Selection among crystals of three elements by band gap

The target is a band gap of 2.8 eV, within 0.1 eV. The candidates are 8 crystals of three elements. One candidate at a time is calculated with PBE in PySCF 2.15.1. The structures used here come from an earlier relaxation with PBEsol.

The following table lists each candidate with its mean atomic mass.

| candidate | mean atomic mass (u) |
|---|---|
| ScNiSb (half-Heusler) | 75 |
| Al2CoAg (Heusler) | 55 |
| Rb2MnF6 (Fm-3m) | 38 |
| CdAgSb (half-Heusler) | 114 |
| Al5Sb3As2 (I-4m2) | 65 |
| Sr4SO3 (Pm-3m) | 54 |
| In2SbP (R3m) | 96 |
| In2IBr (C2/m) | 109 |

Earlier results for crystals of three elements show a trend. Those with a higher mean atomic mass mostly have a smaller band gap. This guides the choice of candidate.

The calculation for Rb2MnF6 comes first. Its band gap is 3.0 eV.

This is above the target. The next candidate should have a higher mean atomic mass. The choice is Sr4SO3 (54 u), which gives 2.8 eV.

This result meets the target of 2.8 eV. The search ends with this crystal.